Objective: the biaxial strain in the (0001) plane at which CrSe2 (CdI2 type) has a Fermi velocity of 3.69 ×10⁵ m/s, to within 0.01 ×10⁵ m/s. Method: rev-vdW-DF2 as implemented in VASP. Calculations are available only at the following settings: -1.5, -0.75, 0, +0.75 and +1.5 %.

The first run, at 0 %, gives 3.71 ×10⁵ m/s.
Since the value is too high and its dependence on the setting is unknown, a second point at +1.5 % is calculated: 3.76 ×10⁵ m/s.
A straight line through the last two runs reaches the target at about -0.60 %. The nearest available setting, -0.75 %, gives 3.65 ×10⁵ m/s.
No available setting reproduces 3.69 ×10⁵ m/s within the tolerance. The results for -0.75 % and 0 %, which are neighbours, lie on either side of it. Of the two, 0 % is closer, at 3.71 ×10⁵ m/s. A linear estimate between them gives about -0.25 %.